### Search over strain along [010] under uniaxial stress for a set mean nearest-neighbour distance in GaIn3Sb3As (Pmm2)

Runs with PET-OMat-S in UPET are used to pin down the strain along [010] under uniaxial stress at which the mean nearest-neighbour distance of GaIn3Sb3As (Pmm2) equals 2.758 Å, to within 0.001 Å. For reference, the available settings are -0.8, 0, +0.8 and +1.6 %, and no others.

Starting at 0 %, the result is 2.753 Å. Because stretching a crystal usually moves its atoms apart, and the current value is too low, +0.8 % is the setting to try next. It gives 2.757 Å. This meets the target of 2.758 Å to within the tolerance, and the search ends.